The question is which of 14 point defects in crystals that contain niobium has a change in volume per atom of 2.887 %, within 0.100 %. We calculate the change in volume per atom one candidate at a time, with optB88-vdW in CP2K.

Earlier calculations give the distance to the site's neighbours of each candidate, as listed below.

```
candidate   crystal structure                                                              defect  mean distance to neighbours (Å)
NbSnS4                  P-3m1                                          Ga-doped, cell of 24 atoms                             2.48
TaNbC2                   R-3m                                           W-doped, cell of 28 atoms                             2.23
NbWSe4                  P-6m2                                                             6.25% P                             2.43
Nb6AlIn                  Pm-3                                                            4.17% Ta                             3.06
NbSn2Se3S3               P3m1                                          Te-doped, cell of 36 atoms                             2.87
Ti2NbCN2                 Imm2                                                               10% P                             2.37
Nb2AlMo2C3           P6_3/mmc                                                               25% W                             2.10
Nb2AlCu                  Pmmm                     12.5% Zn, +1% biaxial strain in the (001) plane                             2.84
Nb2WMoS8                 Pmm2                                          In-doped, cell of 24 atoms                             2.60
Nb2Al3Cu             P6_3/mmc                                                              25% Pd                             2.53
NbSnSe2S2                P3m1                                          Ta-doped, cell of 24 atoms                             2.58
Nb3Sn                   Pm-3n                                                            16.7% Zr                             3.15
NbMoS4                  P-6m2  Re-doped, +3% biaxial strain in the (0001) plane, cell of 24 atoms                             2.43
TaNbTe2SeS               P3m1                                           N-doped, cell of 36 atoms                             2.05
```

Among point defects in crystals that contain niobium, a larger distance to the site's neighbours has mostly gone with a larger change in volume per atom in earlier results. We use this to decide which candidate to try.

The search begins with N-doped TaNbTe2SeS, whose change in volume per atom turns out to be -0.722 %.

The result falls short of the target. Next comes In-doped Nb2WMoS8, with a larger distance to the site's neighbours of 2.60 Å, and it gives 2.604 %.

Since the value is too low, we pick a candidate with a larger distance to the site's neighbours. That is Nb2AlCu with 12.5% Zn, at 2.84 Å, which yields 0.395 %.

Contrary to the rule of thumb, Nb2AlCu with 12.5% Zn took us further from the target. The distance to the site's neighbours alone does not decide the outcome, and we carry on. We are below the target, so we move to a larger distance to the site's neighbours and take Nb3Sn with 16.7% Zr (3.15 Å). The result is 2.820 %.

This is the crystal we were looking for, and the search ends here.